## How to find the pressure that gives ZrNb2Ru2N5 (Imm2) a wanted lattice parameter b

Using PBE in the unnamed code, we calculate the lattice parameter b of ZrNb2Ru2N5 (Imm2) at several settings of the pressure, looking for the one that gives 4.309 Å within 0.004 Å. Runs are available at 0, 5, 10 and 15 GPa and at no other settings.

Our starting point is 0 GPa, which gives 4.382 Å. The result is too high, and pressure usually shortens the lattice parameters. Following that, we choose 10 GPa for the next run and obtain 4.331 Å.

Drawing a straight line through the last two results, we expect the target near 14.3 GPa. We run at 15 GPa, the closest setting we can use, and get 4.310 Å. This result is close enough to the target, so the search stops after three runs.